We seek the biaxial strain in the (111) plane at which the density of ZrN (rock salt) equals 7.35 g/cm³ to within 0.01 g/cm³. The calculations use r2SCAN-L as implemented in VASP 6.6.1. Runs are limited to -2.4, -1.6, -0.8 and 0 %, and no intermediate settings are available.

Starting at -0.8 %, we obtain 7.28 g/cm³. Physically, stretching a crystal usually lowers its density. As the value so far is too low, the next run was made with -2.4 %, which yields 7.42 g/cm³. Drawing a straight line through the two most recent points gives about -1.60 % for the target. The closest setting we can use is -1.6 %, and it yields 7.35 g/cm³. The target value is thus reached within the tolerance, and the search ends at this point.